**Share of Ni replaced by Cu as a control parameter for the lattice parameter c of Mn2Ni5Pt (P4/mmm)**

The aim here is to find the share of Ni replaced by Cu at which the lattice parameter c of Mn2Ni5Pt (P4/mmm) equals 7.109 Å to within 0.005 Å. The calculations use r2SCAN as implemented in VASP. Calculations are available only at 0, 5, 10 and 20 %.

Beginning at 5 %, the calculation returns 7.172 Å. This is too high, and a single run does not show which direction lowers it, so a second run is made at 20 %. It gives 7.109 Å. This lies within the tolerance, and the search ends after two runs.